We're looking among 9 crystals of space group P3m1 for one with a maximum zone-centre phonon frequency without LO shift of 300.1 cm⁻¹, give or take 30.0 cm⁻¹. Each candidate is calculated with PET-OMAD-S in UPET 0.3.1, one after the other. Each candidate's mean nearest-neighbour distance is already known from earlier calculations, and the table shows them.

| candidate | mean nearest-neighbour distance (Å) |
|---|---|
| RbGaSbH | 2.167 |
| CaMg2BiAs | 2.816 |
| Zn2BeSeS2 | 2.230 |
| Zn3SeS2 | 2.342 |
| Al2B6AsP7 | 2.033 |
| Cd2SeS | 2.553 |
| Cu2AuCl3 | 2.249 |
| ZnCd3TeSe3 | 2.587 |
| Si4GeC5 | 1.894 |

We can lean on what is known for crystals of space group P3m1. There, those with a larger mean nearest-neighbour distance have mostly shown a lower maximum zone-centre phonon frequency without LO shift, and this guides the choice.

We start with CaMg2BiAs, and its maximum zone-centre phonon frequency without LO shift comes out at 252.7 cm⁻¹. We're under the target, so the next candidate should have a smaller mean nearest-neighbour distance. ZnCd3TeSe3 has 2.587 Å, and it comes out at 215.7 cm⁻¹. The rule of thumb doesn't hold for ZnCd3TeSe3: the result got further from the target, so other things matter besides the mean nearest-neighbour distance. Since that's too low, we look for a smaller mean nearest-neighbour distance. For Zn3SeS2 the mean nearest-neighbour distance is 2.342 Å, and the result is 328.7 cm⁻¹. That's close enough to 300.1 cm⁻¹: Zn3SeS2 comes out at 328.7 cm⁻¹, and we needed three runs.